For Ba3ZrTi2O9 (P4mm), the question is which pressure gives a lattice parameter c of 11.9421 Å within 0.0200 Å. It is answered with MACE-MPA-0 calculations, run in MACE. For this question the available settings are 0, 5, 10 and 15 GPa. No other values can be computed.

The search starts at 0 GPa, with a result of 12.4322 Å. Here the value is too high, and pressure usually shortens the lattice parameters. This points to 10 GPa as the next setting, which yields 12.0396 Å. The value moved toward the target without reaching it. Going further, to 15 GPa, gives 11.9485 Å. This is within the tolerance of the target, so the search ends after three runs.